The task: find, among 13 crystals that contain nitrogen, a crystal whose elastic constant C33 comes within 20 GPa of 559 GPa. UPET 0.3.1 computes one candidate after the other with PET-OMat-S. Each candidate's volume per atom comes from earlier calculations and appears in the table below.

| candidate | volume per atom (Å³) |
|---|---|
| Sr3GaN3 (P6_3/m) | 19.6 |
| W5MoN6 (P-6m2) | 10.3 |
| Al2InN3 (P-3m1) | 9.9 |
| VWN2 (P4/mmm) | 9.7 |
| Sc2Ga3InN6 (P31m) | 13.5 |
| CdGeBiN (P3m1) | 24.3 |
| YNbSN2 (P-6m2) | 15.2 |
| AlB4P4N (R3m) | 11.7 |
| TiTaNb5N7 (I4mm) | 10.8 |
| LaSc2N3 (P-3m1) | 13.7 |
| Zr2Hf2N3 (R3m) | 13.6 |
| TaAlN2 (P-6) | 10.8 |
| AlGa2BN4 (R3m) | 10.0 |

Earlier results for crystals that contain nitrogen show that those with a larger volume per atom mostly have a lower elastic constant C33. This trend guides the choice of candidates. VWN2 goes first, with an elastic constant C33 of 618 GPa. Since the value lies above the target, we choose TiTaNb5N7 for its larger volume per atom, 10.8 Å³. Its result is 517 GPa. A linear estimate from the last two results points to a volume per atom near 10.3 Å³. The closest candidate left is W5MoN6, at 10.3 Å³, which yields 564 GPa. This crystal fits the target, and the search finishes after three runs.